Selecting from crystals of four elements by Debye temperature

PBE calculations in GPAW, one candidate at a time, are used to find which of 13 crystals of four elements has a Debye temperature of 185.5 K to within 10.0 K. The candidates and their volumes per atom, as found in earlier calculations, are as follows.

| candidate | volume per atom (Å³) |
|---|---|
| MgZn2CdO4 (P3m1) | 13.3 |
| Zn2CdTeSe2 (P3m1) | 27.5 |
| Li2AlGaGe2 (R3m) | 18.4 |
| BaCa2AsP (P4mm) | 36.7 |
| Cs2TaNbO6 (Fm-3m) | 14.2 |
| BaSrHf2O6 (P4/mmm) | 14.7 |
| MgZnBeTe3 (P3m1) | 28.7 |
| Ba2TiTaO6 (Fm-3m) | 13.6 |
| CaTi2PbO6 (Pmm2) | 13.6 |
| TaNbAl2Fe4 (R-3m) | 13.0 |
| Ba2TiNbO6 (Fm-3m) | 13.6 |
| Ca4SeCI2 (C2/m) | 28.0 |
| YZnAlPd (F-43m) | 18.3 |

Among crystals of four elements, a larger volume per atom has mostly gone with a lower Debye temperature in earlier results. The search uses this to pick candidates.

Ba2TiNbO6 is calculated first and gives 549.3 K. Too high. BaCa2AsP, whose volume per atom is 36.7 Å³, is larger in volume per atom and gives 179.4 K. This crystal matches the target within the tolerance, which ends the search after two runs.